**Rb2K3Cl5 (C2/m): setting the in-plane stress by changing the biaxial strain in the (001) plane**

For Rb2K3Cl5 (C2/m), the biaxial strain in the (001) plane is changed until the in-plane stress is −0.588 GPa, within 0.060 GPa. All runs are done with SevenNet-0+D3(BJ) in SevenNet 0.13.0. Only the values -2, -1, +1 and +2 % can be sampled in the calculations.

The starting point is −1 %. It gives −0.309 GPa. The value is too high at this point. We moved to −2 %, since more stretching needs more tensile stress. The new value is −0.582 GPa. This value is close enough to the target. The search is complete after two runs.